I wanted to know at which biaxial strain in the (001) plane the volume per atom of Ni4Mo (I4/m) reaches 11.777 Å³, within 0.006 Å³. I answered this with calculations using PBE in VASP. Calculations are possible at 0, +0.5, +1 and +1.5 % only, and at no other setting.

At 0 %, the first run gives 11.688 Å³. So far the value is too low. Since stretching a crystal usually gives it more volume, I moved to +0.5 %, which gives 11.732 Å³. Drawing a straight line through the last two points puts the target at about +1.01 %. At +1 %, the closest available setting, the result is 11.774 Å³. With this result the search is finished, after three runs in total.